# Locating a given formation energy among crystals of space group Cm that contain nitrogen

The question addressed was which of 9 crystals of space group Cm that contain nitrogen would have a formation energy of -1.2890 eV/atom with a tolerance of 0.0800 eV/atom. Calculations with PBEsol in VASP were performed on one candidate at a time.

Values of the volume per atom for each candidate were available from earlier calculations and are listed in the following table.

\begin{tabular}{lr}
\hline
candidate & volume per atom (Å³) \\
\hline
Ga3BSb3N & 21.507 \\
Al2B2SbN3 & 13.575 \\
TiTaNb5N7 & 10.339 \\
CuAg2Se2C3SN3 & 21.468 \\
Ga4In2Sb3N3 & 19.734 \\
Al4Ga4SbN7 & 12.530 \\
Ba3SrSi4N8 & 14.807 \\
Hf2Ti2NbN5 & 10.436 \\
La3Al3N2O6 & 14.902 \\
\hline
\end{tabular}

Earlier results for crystals of space group Cm that contain nitrogen showed that those with a larger volume per atom mostly had a higher formation energy, and this guided the choice of candidates.

The first candidate was Al4Ga4SbN7, whose formation energy came out as -0.6667 eV/atom. The value lay above the target, so the search moved to a smaller volume per atom. For TiTaNb5N7, with 10.339 Å³, the calculation gave -1.3155 eV/atom. The value agreed with the target of -1.2890 eV/atom, so this crystal was taken as the one sought.